Among 11 crystals of three elements, we searched for one with a Debye temperature of 416 K, within 20 K, calculating one candidate at a time with MACE at the MACE-MPA-0 level. For each candidate, the table below gives the mean nearest-neighbour distance obtained in earlier calculations.

```
candidate  structure  mean nearest-neighbour distance (Å)
Zr5Hf3N8       P-6m2                                2.283
In2SbP         P-4m2                                2.681
Ba2MgAs2      Cmc2_1                                2.957
Sc3InB         Pm-3m                                2.518
AlGa7Pt4       P-43m                                2.591
Co10AgPd3         Pm                                2.490
Ba3EuO4        Pm-3m                                2.749
NiAgIr6        P-6m2                                2.690
Si9Sn2C           P3                                2.233
Cr3FeO6           R3                                2.001
GeSn2Pb3        Imm2                                2.814
```

For crystals of three elements, earlier results indicate that the Debye temperature is mostly lower where the mean nearest-neighbour distance is larger. We use this to guide the choice.

The search starts with Zr5Hf3N8, which yields a Debye temperature of 567 K. Being too high, this led us to a candidate with a larger mean nearest-neighbour distance, namely Sc3InB (2.518 Å), for which the calculation gives 416 K. This crystal is therefore the one that was looked for, and the search ends after two runs.